Matching a chosen change in volume per atom among hafnium-doped crystals that contain silicon: a worked exercise

We are given 14 hafnium-doped crystals that contain silicon. We look for one whose change in volume per atom equals 0.714 % to within 0.100 %. Each candidate is calculated separately with r2SCAN in the unnamed code. Before starting, we collect the distance to the site's neighbours of each candidate. These results come from earlier calculations and appear in the table below.

| candidate | crystal structure | defect | mean distance to neighbours (Å) |
|---|---|---|---|
| ZrReSi | P-62m | Hf-doped, cell of 27 atoms | 2.8616 |
| TaW2Si6 | C2/m | Hf-doped, cell of 45 atoms | 2.6924 |
| BaMg2Zn2Si3 | P-4m2 | Hf-doped, cell of 32 atoms | 3.2889 |
| TiNbSi4 | F222 | Hf-doped, cell of 36 atoms | 2.8820 |
| YSi2 | I4_1/amd | Hf-doped, cell of 30 atoms | 3.0042 |
| Sc4Ir7Si6 | Im-3m | Hf-doped, cell of 34 atoms | 2.8644 |
| TiTaSi2 | P-6m2 | Hf-doped, cell of 36 atoms | 2.8432 |
| Y2Si2O7 | C2/m | Hf-doped, cell of 33 atoms | 2.1773 |
| In2Si2O7 | C2/m | Hf-doped, cell of 33 atoms | 2.0914 |
| YRu2Si2 | I4/mmm | Hf-doped, cell of 25 atoms | 3.1829 |
| Ti5Si3 | P6_3/mcm | Hf-doped, cell of 48 atoms | 2.6687 |
| TiCoSi | P-62m | Hf-doped, cell of 27 atoms | 2.8439 |
| ZrTiSi4 | Amm2 | Hf-doped, cell of 30 atoms | 2.7359 |
| TiTaSi2Ge2 | C2 | Hf-doped, cell of 36 atoms | 2.9196 |

Earlier results give us a guide for hafnium-doped crystals that contain silicon. In them, the distance to the site's neighbours and the change in volume per atom mostly move in opposite directions. So a larger distance to the site's neighbours points to a smaller change in volume per atom. Step 1: calculate Hf-doped ZrReSi. The result is -0.251 %. The last result lies below the target. We pick Hf-doped Ti5Si3, since its distance to the site's neighbours of 2.6687 Å is smaller. Its result is 0.908 %. A linear estimate from the last two results suggests a distance to the site's neighbours of about 2.7010 Å. Among those left, Hf-doped TaW2Si6 is nearest, at 2.6924 Å. Its result is 0.663 %. The tolerance is met. We have found the crystal after three runs.